Using PBE in GPAW 26.7.0, we search for the thickness of a film with (010) faces that gives AlGaIn2As4 (Cm) an ionisation energy of 5.00 eV, within 0.01 eV. At settings other than 4.2, 6.3, 8.4 and 10.5 Å, no runs could be done.

The search begins at 8.4 Å, and the result there is 5.05 eV. This is too high, and one run does not show which way to go, so a second run is made at 4.2 Å. It gives 5.26 eV.

Because the last step went the wrong way, the next run is at 10.5 Å instead. The result is 5.00 eV. The difference from the target is within the tolerance, and the search was complete after three runs.

All of these runs are collected in the following table in the order they were carried out.

```
thickness (Å)  ionisation energy (eV)
8.4                              5.05
4.2                              5.26
10.5                             5.00
```